Here the question is which crystal among 14 crystals that contain lanthanum reaches a bulk modulus of 168 GPa, within 4 GPa. We calculate the bulk modulus candidate by candidate with MACE-MPA-0 in MACE.

From earlier calculations we know the formation energy of each candidate, and these values are collected in the table that follows.

```json
[
  {"candidate": "LaNd3Zr4O14 (R-3m)", "formation energy (eV/atom)": -3.5898},
  {"candidate": "KLaSn2O6 (P4/mmm)", "formation energy (eV/atom)": -2.2705},
  {"candidate": "La2ScTiO6 (P4/mmm)", "formation energy (eV/atom)": -3.4274},
  {"candidate": "LaScO3 (P2_1/m)", "formation energy (eV/atom)": -3.6362},
  {"candidate": "La3InN (Pm-3m)", "formation energy (eV/atom)": -0.9036},
  {"candidate": "La2AgIrSb2 (R3m)", "formation energy (eV/atom)": -0.7743},
  {"candidate": "La2MgHfO6 (R3)", "formation energy (eV/atom)": -3.5065},
  {"candidate": "LaY5Ta2O14 (C2/m)", "formation energy (eV/atom)": -3.5558},
  {"candidate": "LaCeH6 (R-3m)", "formation energy (eV/atom)": -0.6135},
  {"candidate": "La4MgP4O (P-43m)", "formation energy (eV/atom)": -1.5686},
  {"candidate": "LaTlS2 (R-3m)", "formation energy (eV/atom)": -1.5382},
  {"candidate": "CaLa2SiO6 (R-3)", "formation energy (eV/atom)": -3.2810},
  {"candidate": "La3ScO6 (R3)", "formation energy (eV/atom)": -3.5229},
  {"candidate": "KLaSn2O6 (Pmm2)", "formation energy (eV/atom)": -2.2705}
]
```

Among crystals that contain lanthanum, earlier results show that the bulk modulus is mostly lower when the formation energy is higher, which gives us a sensible order in which to test the candidates.

We begin the search with LaTlS2, obtaining a bulk modulus of 39 GPa. Since we are below the target, the next candidate should have a lower formation energy. We choose LaNd3Zr4O14, whose formation energy is -3.5898 eV/atom, and get 166 GPa. This crystal is therefore the one we were looking for, and the search ends here.